## The biaxial strain in the (0001) plane at which BaMg2Sb2 (P-3m1) reaches a target density

Calculations with PET-OMAD-S+D3(BJ) in UPET locate the biaxial strain in the (0001) plane at which the density of BaMg2Sb2 (P-3m1) comes to 4.644 g/cm³, accepting a deviation of 0.009 g/cm³. We compute this quantity only at -1.6, -0.8, 0, +0.8 and +1.6 %.

The first run, at 0 %, gives 4.735 g/cm³. The value so far is too high. Since stretching a crystal usually lowers its density, the next run uses +1.6 %, which gives 4.647 g/cm³. With this value inside the tolerance around the target of 4.644 g/cm³, the search concludes.